The task is to find which of 11 crystals of two elements has a Fermi velocity of 4.598 ×10⁵ m/s, within 0.090 ×10⁵ m/s. We calculate the Fermi velocity one candidate at a time with LDA in FLEUR. Before these runs, rVV10 relaxes each crystal structure.

Each candidate's mean atomic mass is already known and appears below.

\begin{tabular}{lr}
\hline
candidate & mean atomic mass (u) \\
\hline
FeTe (P4/nmm) & 92 \\
FeS (P4/nmm) & 44 \\
VSe2 (CdI2 type) & 70 \\
RhTe2 (CdI2 type) & 119 \\
TiTe2 (CdI2 type) & 101 \\
ZrTe2 (CdI2 type) & 115 \\
CuCl2 (P4/mmm) & 45 \\
MoTe2 (CdI2 type) & 117 \\
NiCl2 (P4/mmm) & 43 \\
CrTe2 (CdI2 type) & 102 \\
GeTe (zinc blende) & 100 \\
\hline
\end{tabular}

For crystals of two elements, earlier results link a higher mean atomic mass to a higher Fermi velocity in most cases, and the search follows this trend. We start with VSe2, which gives 2.785 ×10⁵ m/s. Below target. Next comes RhTe2, with a higher mean atomic mass (119 u), and the result is 5.562 ×10⁵ m/s. Fitting a straight line to the last two points gives a mean atomic mass of roughly 102 u. Of the remaining crystals, CrTe2 comes closest at 102 u. It yields 4.613 ×10⁵ m/s. This crystal fits the target of 4.598 ×10⁵ m/s, and the search stops here.